**Screening crystals that contain gallium for a target longitudinal speed of sound**

Here is how I searched 9 crystals that contain gallium for a longitudinal speed of sound of 5.23 km/s, within 0.09 km/s. The runs used r2SCAN+D4 in VASP, one candidate at a time.

From earlier calculations, the candidates have the following volumes per atom.

| candidate | structure | volume per atom (Å³) |
|---|---|---|
| GaAs | zinc blende | 22.45 |
| AlGaIn2As4 | Pmm2 | 25.24 |
| GaN | zinc blende | 11.32 |
| GaSb | zinc blende | 28.48 |
| GaInCu2O4 | P2/m | 12.22 |
| GaBi | zinc blende | 31.63 |
| GaP | zinc blende | 20.03 |
| GaAlSb2 | P3m1 | 28.87 |
| GaAlAs2 | P3m1 | 22.57 |

Earlier results for crystals that contain gallium show that those with a larger volume per atom mostly have a lower longitudinal speed of sound. I used that to pick the next candidate.

I started with GaBi, which gave 3.20 km/s.

Too low. Next was GaP, with a smaller volume per atom of 20.03 Å³. The result was 6.40 km/s.

The last two results, on a straight line, call for a volume per atom near 24.27 Å³. Among the remaining crystals, AlGaIn2As4 is closest with 25.24 Å³. Its result was 4.76 km/s.

A straight line through the last two results puts the target at a volume per atom of about 23.75 Å³. Of those left, GaAlAs2 comes nearest, at 22.57 Å³. It gave 5.50 km/s.

The search came up empty after four runs. For a target of 5.23 km/s, the results and the search rule say the volume per atom should lie between 22.57 Å³ and 25.24 Å³. No untried candidate does. GaAlAs2 was the closest, at 5.50 km/s.